**Target maximum zone-centre phonon frequency without LO shift among crystals of two elements**

Which of 11 crystals of two elements has a maximum zone-centre phonon frequency without LO shift of 238 cm⁻¹, within 10 cm⁻¹? The maximum zone-centre phonon frequency without LO shift is calculated with MS2 in GPAW 26.7.0, one candidate at a time. Volume per atom for each candidate, from earlier calculations:

```
candidate    structure  volume per atom (Å³)
TaC          rock salt                 11.00
GaAs       zinc blende                 22.99
WMo          CsCl type                 15.53
TlCl         rock salt                 32.64
CdS        zinc blende                 25.27
GaSb       zinc blende                 28.52
CdSe       zinc blende                 28.49
MgO          rock salt                  9.34
AgBr         rock salt                 23.93
CdTe       zinc blende                 34.19
ZnTe       zinc blende                 27.87
```

Guide: for crystals of two elements, earlier results show a lower maximum zone-centre phonon frequency without LO shift mostly where the volume per atom is larger.

CdSe comes first and yields 164 cm⁻¹.

Below the target, so a smaller volume per atom is needed: CdS, at 25.27 Å³, gives 232 cm⁻¹.

This is the crystal sought. The search took two runs.